## Matching a required minimum direct gap within crystals that contain rubidium

Objective: identify which of 11 crystals that contain rubidium has a minimum direct gap of 1.953 eV, within 0.200 eV. The minimum direct gap is calculated with r2SCAN in VASP 6.6.1, one candidate at a time.

Formation energy for each candidate, from earlier calculations:

```
candidate              formation energy (eV/atom)
Rb2LiLuCl6 (R-3m)                          -2.387
Rb2SnF6 (Fm-3m)                            -2.966
RbNaSe (half-Heusler)                      -1.151
RbBr (rock salt)                           -2.085
RbCdHCO3 (P-6m2)                           -1.278
RbInTe2 (I4/mcm)                           -0.906
CsRbSnI5Cl (Imm2)                          -1.281
RbKSe3 (Cmc2_1)                            -0.959
RbKNaInCl6 (F-43m)                         -1.895
Rb2Mg2SbP (P4mm)                           -0.725
RbO (P6_3/mmc)                             -1.100
```

Earlier results for crystals that contain rubidium show that a higher formation energy mostly goes with a smaller minimum direct gap. This guides the choice among crystals that contain rubidium. First run: Rb2SnF6, giving 6.546 eV. Since the value exceeds the target, CsRbSnI5Cl is chosen next for its higher formation energy of -1.281 eV/atom. Result: 0.640 eV. From a straight line through the two latest results, the target corresponds to a formation energy of about -1.656 eV/atom. The next candidate is RbKNaInCl6, at -1.895 eV/atom, with a result of 3.850 eV. After three runs, the search ends with no crystal found. On the evidence and the guiding rule, the required formation energy lies between -1.895 eV/atom and -1.281 eV/atom, and no remaining candidate has a formation energy in that range. The nearest value obtained was that of CsRbSnI5Cl, 0.640 eV.